**Strain along [11-20] under uniaxial stress as a control on the volume per atom of Ge2Sb2Te5 (P-3m1)**

Using r2SCAN+rVV10 in the unnamed plane-wave code, we look for the strain along [11-20] under uniaxial stress that brings the volume per atom of Ge2Sb2Te5 (P-3m1) to 30.22 Å³, within 0.01 Å³. We treat the settings as a discrete list: -1.5, -0.75, 0, +0.75 and +1.5 %. A run at any value outside this list is not possible.

The first run, at 0 %, gives 30.24 Å³. The value so far is too high. Since stretching a crystal usually gives it more volume, we move to -1.5 %, which gives 30.11 Å³. We now know the target falls between -1.5 % and 0 %. At -0.75 % we obtain 30.18 Å³. Settings -0.75 % and 0 % are neighbours, and their results bracket 30.22 Å³. Neither result is close enough. We report 0 % as the closest, at 30.24 Å³, and a linear interpolation puts the target near -0.25 %.